The aim is to find the strain along [010] under uniaxial stress at which the effective electron mass of HfMoO5 (Pmn2_1) reaches 1.05 mₑ, within 0.01 mₑ. Calculations with PBE in VASP are used to answer this. Only the settings -1.2, 0, +1.2 and +2.4 % were available for the runs.

The search begins at 0 %, with a result of 1.12 mₑ.
This is too high, and a single run does not show which direction to go, so a second run is made at +2.4 %. It gives 1.22 mₑ.
A straight line through the last two runs reaches the target at about -1.7 %. The nearest available setting is -1.2 %, which gives 1.05 mₑ.
The value is close enough to the target, and the search ends after three runs.

The runs discussed above are summarized below, listed in the sequence in which they were made.

```
strain (%),electron mass (mₑ)
0,1.12
2.4,1.22
-1.2,1.05
```